## Finding a crystal with a target mean nearest-neighbour distance among crystals of space group P3m1

We search 14 crystals of space group P3m1 for a mean nearest-neighbour distance of 1.761 Å, within 0.030 Å, and calculate the mean nearest-neighbour distance for one candidate at a time with PBEsol in VASP. The following table gives the mean atomic mass for each candidate, which is known before the search.

| candidate | mean atomic mass (u) |
|---|---|
| GaIn2Sb3 | 110.8 |
| Li2Ga2HgAs | 71.5 |
| ZrHfTiPb3O9 | 72.2 |
| Al3NiRhIr | 72.5 |
| Zn4Te3Se | 90.4 |
| Al3BN4 | 18.5 |
| CdCu7O8 | 42.8 |
| Pd5Pt3Si4 | 102.5 |
| Al3NiCu | 40.6 |
| Cd5PbS6 | 80.1 |
| In2B4Sb5N | 74.6 |
| Al5BAs6 | 49.6 |
| Li2CuHgSb2 | 86.9 |
| Cd2BiBr | 128.4 |

Earlier results show a trend for crystals of space group P3m1. When their mean atomic mass is higher, their mean nearest-neighbour distance is mostly larger as well, so I let this guide the choice. For the first candidate, GaIn2Sb3, we obtain 2.735 Å. With the result above the target, we turn to a lower mean atomic mass. The candidate Al3BN4 has a mean atomic mass of 18.5 u and gives 1.761 Å. That is close enough to 1.761 Å, and the search ends with this crystal.